### Picking one of the films that contain lutetium by its minimum direct gap

Here we search 9 films that contain lutetium for a minimum direct gap of 3.7 eV. The tolerance is 0.1 eV. We calculate one candidate after the other with PBE in VASP 6.6.1.

From earlier calculations, each candidate has a known mean nearest-neighbour distance. The table collects them.

| candidate | crystal structure | film | mean nearest-neighbour distance (Å) |
|---|---|---|---|
| LaLu2AlO6(11-20) | – | 8 Å, Al at the surface | 1.9581 |
| LaLuS3(100) | P2_1/m | 20.6 Å | 2.7079 |
| LuY2Ni3Sb3(11-20) | P3m1 | 4.5 Å | 2.5437 |
| CsLuS2(11-20) | R-3m | 4.0 Å | 2.8291 |
| Lu2Sc2BiSb2P(11-20) | – | 9 Å, P at the surface | 2.7393 |
| LuYBiAs(11-20) | R3m | 4.2 Å | 2.7905 |
| LuAlO3(11-20) | R3c | 10.5 Å | 1.9273 |
| LuInO3(100) | C2/m | 17.5 Å | 2.1489 |
| NaLuO2(001) | I4_1/amd | 7.5 Å | 2.1994 |

Earlier results for films that contain lutetium show that those with a larger mean nearest-neighbour distance mostly have a smaller minimum direct gap. We use this to guide the choice.

First up is CsLuS2(11-20), with a minimum direct gap of 2.9 eV. The result is too low. We move to a smaller mean nearest-neighbour distance and take LuY2Ni3Sb3(11-20) (2.5437 Å). It gives 0.3 eV. LuY2Ni3Sb3(11-20) moved us away from the target. The mean nearest-neighbour distance alone does not decide the result. The search continues. We are below the target. So we look for a smaller mean nearest-neighbour distance. LuAlO3(11-20), at 1.9273 Å, gives 3.7 eV. That is close enough to 3.7 eV. This crystal is the one we wanted.